Runs with r2SCAN in VASP determine at which biaxial strain in the (0001) plane the in-plane stress of ScZnInO4 (R3m) equals -7.64 GPa, within 0.70 GPa. The search is limited to the settings -2, -1, +1 and +2 %.

A first run at +2 % returns 5.99 GPa. Because more stretching needs more tensile stress, a result that is too high points to -1 % as the next setting. That run gives -3.52 GPa. The last two runs, joined by a straight line, point to roughly -2.3 %. At -2 %, the nearest available setting, the result is -7.46 GPa. That is within the tolerance, which ends the search after three runs.